My aim was to find a crystal among 13 crystals with the rock-salt structure with an elastic constant C44 of 55.93 GPa, allowing a deviation of 2.00 GPa. Each candidate was calculated separately with PBE in CP2K.

Earlier calculations give the formation energy for every candidate. I list them below.

```
candidate  formation energy (eV/atom)
LaP                             -1.59
ZnO                             -1.28
CdTe                            -0.29
ScP                             -1.58
AlAs                            -0.22
HfGe                            -0.60
InAs                            -0.05
InSe                            -0.46
SrO                             -2.71
ScSe                            -1.62
SnSb                             0.02
YAs                             -1.60
LaSb                            -1.28
```

Since earlier results for crystals with the rock-salt structure show that a higher formation energy mostly means a lower elastic constant C44, I used the formation energy to decide where to look next.

The first candidate I calculated was AlAs, and its elastic constant C44 came out as 23.94 GPa.

This was too low, so I chose a crystal with a lower formation energy next: LaP, whose formation energy is -1.59 eV/atom. It gave 35.00 GPa.

To bring the result up, I went to ScSe, which has a lower formation energy (-1.62 eV/atom). Its result was 22.72 GPa.

For ScSe, the value went in the wrong direction, which shows that the formation energy alone does not decide the result. I kept on with the search. Since the result was below the target, I moved to a lower formation energy and tried SrO (-2.71 eV/atom), which gave 55.26 GPa.

That meets the target of 55.93 GPa within the tolerance, so this is the crystal I wanted, found after four runs.